## Choice of the pressure for a wanted mean nearest-neighbour distance in MgSnO2 (P4mm)

The pressure is sought at which the mean nearest-neighbour distance of MgSnO2 (P4mm) reaches 2.0585 Å, within 0.0008 Å. This is answered by calculations with PBEsol+D3 in SIESTA 5.4.2. The runs are limited to 0, 2, 4 and 6 GPa.

The starting point is 0 GPa. There, 2.0654 Å is found.

The present value is too high. The side to search is set by a known relation: pressure usually brings the atoms closer together. Accordingly 4 GPa is used. It yields 2.0537 Å.

A straight line through the last two results points to about 2.4 GPa. The closest available setting, 2 GPa, gives 2.0589 Å.

The result is close enough to 2.0585 Å, and the search is complete.